## Finding the share of Ca replaced by Ba that gives CaS (rock salt) the right lattice parameter a

The question is which share of Ca replaced by Ba gives CaS (rock salt) a lattice parameter a of 6.3123 Å, within a tolerance of 0.0300 Å. Each step is a calculation with PBEsol, carried out in VASP 6.6.1. Because runs can only be performed at 0, 25, 50, 75 and 100 %, the question comes down to choosing among these settings.

Starting at 75 %, the calculation returns 6.2003 Å.

Since the value is too low and the direction is not yet known, a second run is made at 100 %. It yields 6.3309 Å.

With that, the target of 6.3123 Å is met within the tolerance, and two runs turned out to be enough.

Interpolation suggests that precisely 6.3123 Å corresponds to a setting of about 96.4 %.